The search is for one of 10 films that contain titanium with an ionisation energy of 3.67 eV, give or take 0.08 eV. Each candidate is calculated in turn with PBE in VASP 6.6.1.

Previous calculations provide a starting point: the band gap of each candidate, shown here.

| candidate | crystal structure | film | band gap (eV) |
|---|---|---|---|
| Zr2Ti2SO7(100) | – | 8 Å, S at the surface | 2.715 |
| TiZnO3(010) | Pna2_1 | 5.1 Å | 2.937 |
| ZrTiS4(010) | P2_1/m | 5.6 Å | 0.579 |
| NaLaTi2O6(100) | I-42m | 5.5 Å | 3.121 |
| MgTiCu2O4(010) | C2/m | 7.6 Å | 0.558 |
| LaTi2TaO8(100) | I-4m2 | 10.6 Å | 2.700 |
| ZrTiPb2O6(010) | Amm2 | 4.0 Å | 1.502 |
| LiLaTiO4(100) | P4/nmm | 9.4 Å | 2.265 |
| TiC(110) | zinc blende | 10.0 Å | 0.267 |
| ZrTiN2O(010) | Cc | 5.4 Å | 1.843 |

Past results for films that contain titanium point the way, since a larger band gap in these crystals has mostly come with a higher ionisation energy.

1. Our first calculation, for TiZnO3(010), gives 6.49 eV.
2. That is too high, so the next pick has a smaller band gap: TiC(110), at 0.267 eV. It gives 3.62 eV.

That settles it: this crystal is the one we were after.